For HfTiSi2 (Cmmm), we search for the pressure that brings the mean nearest-neighbour distance to 2.611 Å. A result within 0.004 Å counts as a match. The method is PBEsol, and the program is VASP 6.6.1. Only the following settings are possible for the runs: 0, 5, 10 and 20 GPa.

The first run is at 20 GPa. It gives 2.559 Å. It is known that pressure usually brings the atoms closer together. The current value is too low, so the next setting was 5 GPa. This run gave 2.609 Å. So the target of 2.611 Å is met within the tolerance. It took two runs.